### Volume per atom of C (diamond) as a function of biaxial strain in the (001) plane

Calculations with PBE+D3 in CP2K were used to find the biaxial strain in the (001) plane that brings the volume per atom of C (diamond) to 5.576 Å³ within 0.010 Å³. Within this data set, the setting takes the values -3, -2, -1 and 0 % only.

At 0 %, the first calculation yields 5.673 Å³. The result is too high. The side of the next step is fixed by the fact that stretching a crystal usually gives it more volume, and the run at -2 % gave 5.474 Å³. A linear estimate based on the last two runs gives about -1.0 %. Of the available settings, -1 % is closest. It yields 5.573 Å³. With this result inside the tolerance, the search is complete. It required three runs.